Search over biaxial strain in its plane for a target electron affinity of BiSb3Te4Se2 (single layer)

The biaxial strain in its plane giving an electron affinity of 4.62 eV ± 0.01 eV for BiSb3Te4Se2 (single layer) is sought. Runs are made with PBE in GPAW 26.7.0. Only the settings -0.5, 0, +0.5 and +1 % are available for calculation.

At -0.5 %, 4.39 eV is obtained. Since the first run, at the outermost setting, came out too low, the search is confined to the settings on one side of it. The next run, at 0 %, gave 4.47 eV. By a straight line through the two latest results, the target lies at about +0.94 %. The run at +1 %, nearest to it, gives 4.62 eV. This is within the tolerance, and the search ends.